Which share of As replaced by P brings the lattice parameter a of TaAs2 (C2/m) to a set value

The question is which share of As replaced by P gives TaAs2 (C2/m) a lattice parameter a of 9.2906 Å, to within 0.0030 Å, and it is answered by PBEsol calculations in GPAW 26.7.0. Calculations are available only at 0, 4.17, 8.33 and 12.5 %, so the answer has to be chosen from among these settings.

The first run, at 0 %, gives 9.3447 Å. We started at one end of the available settings, and the value there is too high. Only the settings on the opposite side can help, so the next run uses 4.17 % and yields 9.3163 Å. Drawing a straight line through the last two results, we expect the target near 7.9 %. We therefore run at 8.33 %, the closest available setting, and obtain 9.2905 Å. This meets the target of 9.2906 Å within the tolerance, which ends the search.

In order of execution, the runs just described are summarised below.

\begin{tabular}{lr}
\hline
share replaced (\%) & a (Å) \\
\hline
0 & 9.3447 \\
4.17 & 9.3163 \\
8.33 & 9.2905 \\
\hline
\end{tabular}